### Screening crystals of space group R-3m for a prescribed elastic constant C44

Which of the 13 crystals of space group R-3m has an elastic constant C44 of 28.5 GPa? A result within 6.0 GPa is accepted, and the elastic constant C44 is obtained for each candidate separately from PET-MAD-S 1.6 calculations in UPET.

The following values of the mean nearest-neighbour distance are available from earlier calculations.

<table>
<tr><th>candidate</th><th>mean nearest-neighbour distance (Å)</th></tr>
<tr><td>Zr3Hf2N5</td><td>2.270</td></tr>
<tr><td>V2SiC</td><td>2.160</td></tr>
<tr><td>YTaC2</td><td>2.322</td></tr>
<tr><td>ZnSnSe2</td><td>2.769</td></tr>
<tr><td>SrMgBr4</td><td>2.829</td></tr>
<tr><td>CuScO2</td><td>1.896</td></tr>
<tr><td>Ta2SiC</td><td>2.310</td></tr>
<tr><td>Zr3HfN4</td><td>2.276</td></tr>
<tr><td>Nb2SiC</td><td>2.322</td></tr>
<tr><td>Hg2AsI</td><td>2.925</td></tr>
<tr><td>Sc3GaN4</td><td>2.199</td></tr>
<tr><td>CuBiBr4</td><td>2.557</td></tr>
<tr><td>Sr2PBr</td><td>3.092</td></tr>
</table>

For crystals of space group R-3m, earlier results indicate that the elastic constant C44 is mostly lower where the mean nearest-neighbour distance is larger. This trend is used in choosing the next candidate.

The first candidate chosen is YTaC2. Its elastic constant C44 is calculated as 163.5 GPa.

As the result is too high, Sr2PBr is taken next, its mean nearest-neighbour distance of 3.092 Å being larger. The calculation gives 20.1 GPa.

If the last two results are joined by a straight line, the target corresponds to a mean nearest-neighbour distance of roughly 3.047 Å. Among those not yet calculated, Hg2AsI (2.925 Å) is nearest, and the result is 7.3 GPa.

For Hg2AsI, the value departs from the target instead of approaching it, which shows that the mean nearest-neighbour distance is not the only factor. The search goes on. A value below the target calls for a crystal with a smaller mean nearest-neighbour distance. The choice falls on SrMgBr4 (2.829 Å), which yields 20.7 GPa.

A straight line through the last two results puts the target at a mean nearest-neighbour distance of about 2.773 Å. Of the remaining candidates, ZnSnSe2 comes nearest (2.769 Å), and it gives 25.4 GPa.

This crystal is therefore the one sought, and the search is ended.